We want the share of Si replaced by Ge at which Zr2TiPdSi4 (Pm) has a lattice parameter b of 3.7379 Å, give or take 0.0010 Å. To find it we run r2SCAN calculations with VASP 6.6.1. We're limited here, because the only settings available for a run are 0, 6.25, 12.5 and 25 %.

First we try 12.5 %. That gives 3.7429 Å. That's above the target. Since one run can't tell us the direction, we add a run at 6.25 %, which gives 3.7376 Å. That is within the tolerance of the target, so the search stops here.